## Locating a prescribed effective electron mass among crystals that contain yttrium

Question: which of the 15 crystals that contain yttrium has an effective electron mass of 0.62 mₑ, within 0.02 mₑ? The effective electron mass is calculated with rSCAN in VASP, one candidate at a time. All structures were first relaxed with r2SCAN. For each candidate, the band gap is already available from earlier calculations:

```
candidate        band gap (eV)
YBiO3 (P-3m1)             2.51
Y3Sc2AlN6 (Cm)            0.71
YScBN3 (Imm2)             1.09
YZrNO2 (Pmma)             1.29
YSc4GaN6 (Cm)             0.69
YAlO3 (Cm)                2.80
YScInN3 (Imm2)            1.60
Y3In2N5 (Immm)            1.27
LaYCu2O4 (P2/m)           2.62
YScGaN3 (Imm2)            1.34
YSc4AlN6 (Cm)             0.53
Y2ScInO6 (R3)             4.47
Y2MgO4 (I4/mmm)           3.61
YScAlInN4 (Cm)            1.85
YAgO2 (R-3m)              2.86
```

For crystals that contain yttrium, earlier results indicate that band gap and effective electron mass mostly rise together: a larger band gap usually means a larger effective electron mass. The next candidate is picked on this basis.

For YZrNO2, the first candidate, the effective electron mass is 0.47 mₑ. Too low. Next candidate, larger in band gap: YBiO3 (2.51 eV), with 0.57 mₑ. A straight line through the last two results puts the target at a band gap of about 3.12 eV. Nearest among those left: YAgO2 (2.86 eV), which gives 0.62 mₑ. The result matches the target 0.62 mₑ, so this is the crystal looked for. The search stops after three runs.